# Which of the crystals of two elements has the band gap we want

Out of 13 crystals of two elements, we look for one with a band gap of 3.9 eV, within 0.3 eV, and compute the band gap one candidate at a time with HSE06@PBE in GPAW. We take the crystal structures as relaxed beforehand with LDA, and compute everything here on top of them.

Here is the mean atomic mass for all the candidates, known before we begin:

\begin{tabular}{lrr}
\hline
candidate & structure & mean atomic mass (u) \\
\hline
Al2Te3 & Cc & 87.4 \\
CaF2 & fluorite & 26.0 \\
AlN & zinc blende & 20.5 \\
GeO2 & P3\_221 & 34.9 \\
SnO2 & P6\_222 & 50.2 \\
ZrO2 & rutile & 41.1 \\
Si5Sn & C2/m & 43.2 \\
Ta2O5 & I4/mmm & 63.1 \\
BN & wurtzite & 12.4 \\
CdSe & zinc blende & 95.7 \\
Al2O3 & R-3 & 20.4 \\
Sn3N4 & P6\_3/m & 58.9 \\
NaF & rock salt & 21.0 \\
\hline
\end{tabular}

If we look at earlier results for crystals of two elements, a higher mean atomic mass mostly comes with a smaller band gap. We choose the next candidate with that in mind.

We begin with Al2Te3 and get 1.9 eV. The result is below the target, so we go for a lower mean atomic mass. With Ta2O5, at 63.1 u, we get 3.5 eV. If we draw a straight line through the last two points, the target sits near a mean atomic mass of 57.0 u. The closest remaining candidate is Sn3N4, at 58.9 u, and it gives 1.5 eV. That goes against the rule of thumb: Sn3N4 takes us away from the target. Clearly mean atomic mass isn't the whole story, so we continue. Since we're below the target, we try ZrO2, with its lower mean atomic mass of 41.1 u. It gives 5.7 eV. We take a linear estimate through the last two results: a mean atomic mass of about 48.7 u. The best match left is SnO2, at 50.2 u, which gives 3.8 eV. This crystal meets 3.9 eV, and we need to look no further.